The aim here is to find the share of P replaced by As at which Be2SiGeP4 (I-4) has a Young's modulus of 112 GPa, give or take 1 GPa. Each run uses MACE-MPA-0+D3(BJ) in MACE. The available settings are limited to 0, 25, 50, 75 and 100 %.

Run one is at 0 % and comes out at 138 GPa. Run one used an extreme setting, and its value was too high. That leaves settings on one side only, and 25 % comes next, giving 130 GPa. Drawing a straight line through the last two results puts the target near 81 %. We run the nearest available setting, 75 %, and get 119 GPa. The result moved toward the target without reaching it, so 100 % comes next. It gives 112 GPa. That falls within tolerance, which finishes the search in four runs.